Among 12 crystals of three elements, a crystal with a band gap of 2.324 eV is sought, with a tolerance of 0.100 eV. Each candidate is calculated in turn, using HSE03 in VASP 6.6.1. Before these calculations, all structures were relaxed with r2SCAN.

The mean atomic mass of each candidate is already known and listed below.

```
candidate  structure  mean atomic mass (u)
Ag3AsSe4      Pmn2_1                    89
Ag2PbO2         C2/c                    91
Ga2PN             Cm                    46
Ge3Te2Se        C2/m                    92
ZrSnS4          Imma                    56
Zn2SeS           R3m                    60
Al3BN4            Cm                    18
ZrWN2            P-6                    76
CdZnS2        Pmn2_1                    60
TiSiO4          Cmmm                    23
NiPtAs4       P2_1/c                    92
In7As6P          R3m                    92
```

The choice of candidates rests on earlier results for crystals of three elements. In these, the band gap is mostly smaller where the mean atomic mass is higher.

The first calculation is for Al3BN4. It yields a band gap of 5.076 eV. The result is above the target. The next candidate, ZrWN2, has a higher mean atomic mass of 76 u and gives 0.000 eV. A straight line through the last two points indicates a mean atomic mass of about 49 u, and Ga2PN, whose mean atomic mass of 46 u is the nearest among the rest, returns 0.614 eV. Being below the target, this calls for a candidate with a lower mean atomic mass. TiSiO4, at 23 u, gives 2.316 eV. This value is within the tolerance. The search thus ends after four runs with this crystal.